For V (bcc), the share of V replaced by W is sought at which the lattice parameter a equals 3.140 Å within a tolerance of 0.009 Å. The calculations use PBE in GPAW. At settings other than 0, 25, 50, 75 and 100 %, no runs could be done.

The search begins at 50 %, where the result is 3.084 Å. Being too low, the result calls for a change of setting whose direction is not yet known. The run at 0 % gives 3.004 Å.

Drawing a straight line through the two most recent results gives an estimate of about 85 %. At the nearest available setting, 75 %, the value is 3.138 Å. The result therefore agrees with the target of 3.140 Å within the tolerance, and no further run is needed.